**A screen of crystals that contain tantalum by formation energy**

Which of 10 crystals that contain tantalum has a formation energy of -0.61 eV/atom, within 0.10 eV/atom? This is answered by calculating the formation energy of one candidate at a time, with r2SCAN in VASP 6.6.1. The table below lists the mean nearest-neighbour distance of each candidate, taken from earlier calculations.

| candidate | structure | mean nearest-neighbour distance (Å) |
|---|---|---|
| TaAlCo6 | P-6m2 | 2.483 |
| HfTa4C5 | Immm | 2.235 |
| TaPtIrW | Pmm2 | 2.762 |
| TaVCo6 | P-6m2 | 2.444 |
| TaNb4P5 | C2/m | 2.478 |
| TaBiO4 | Cmmm | 2.042 |
| KBaTa2O6 | Fm-3m | 2.191 |
| ZrTaC2 | C2/m | 2.248 |
| LaYTaNbO8 | P2 | 1.988 |
| TaNbVC3 | P-3m1 | 2.175 |

Among crystals that contain tantalum, earlier results suggest that a larger mean nearest-neighbour distance mostly goes with a higher formation energy. The search uses this to choose the next candidate.

First, HfTa4C5 is calculated. Its formation energy is -0.83 eV/atom. That is below the target. The next candidate therefore has a larger mean nearest-neighbour distance: ZrTaC2, at 2.248 Å, which gives -0.92 eV/atom. Against the rule of thumb, the result moved away from the target with ZrTaC2. The mean nearest-neighbour distance does not account for everything, so the search goes on. To bring the result up, the search picks a crystal with a larger mean nearest-neighbour distance: TaNb4P5 (2.478 Å). It gives -0.67 eV/atom. It matches the target of -0.61 eV/atom, so the search ends here.